## Setting the band gap of ZnSiN2 (P3m1) by biaxial strain in the (0001) plane

Calculations with PBEsol in SIESTA were run to find the biaxial strain in the (0001) plane that brings the band gap of ZnSiN2 (P3m1) to 0.56 eV, within 0.01 eV. Only the following settings are available for the runs: 0, +0.75, +1.5 and +2.25 %.

With the first setting, 0 %, the value is 0.80 eV. A value that is too high, from a first run at an extreme setting, leaves settings on one side only. Next in line was +0.75 %, which gave 0.72 eV. Drawing a straight line through the last two results puts the target near +2.25 %, so the next run is at +2.25 %. It gives 0.56 eV. The target of 0.56 eV is met within the tolerance, and no further runs are needed.